Which of 11 crystals of space group P4/mmm that contain oxygen has a maximum zone-centre phonon frequency without LO shift of 758 cm⁻¹, within 2 cm⁻¹? We calculate the maximum zone-centre phonon frequency without LO shift one candidate at a time with PBEsol in VASP.

For each candidate, the mean nearest-neighbour distance is already known from earlier calculations:

| candidate | mean nearest-neighbour distance (Å) |
|---|---|
| Li2TaNbO6 | 2.115 |
| SrTi2PbO6 | 2.115 |
| NaCdO2 | 2.243 |
| SrHf2SnO6 | 2.214 |
| Sr2ZrTiO6 | 2.143 |
| CsKNb2O6 | 2.186 |
| BaHf2SnO6 | 2.226 |
| Sr2ZrHfO6 | 2.222 |
| CaHf2SnO6 | 2.199 |
| Zr2SnPbO6 | 2.238 |
| BaHf2PbO6 | 2.231 |

The choice follows a trend from earlier results for crystals of space group P4/mmm that contain oxygen: where the mean nearest-neighbour distance is larger, the maximum zone-centre phonon frequency without LO shift is mostly lower.

For CaHf2SnO6, the first candidate, we get 817 cm⁻¹. The result is too high, so we move to a crystal with a larger mean nearest-neighbour distance: BaHf2SnO6, with 2.226 Å. It gives 771 cm⁻¹. The linear estimate through the last two points is a mean nearest-neighbour distance of 2.234 Å. The nearest candidate still open is BaHf2PbO6, with 2.231 Å. The result is 762 cm⁻¹. Too high. We therefore turn to Zr2SnPbO6, whose mean nearest-neighbour distance is larger at 2.238 Å, and obtain 758 cm⁻¹. This crystal is the one the search looks for, so it ends here.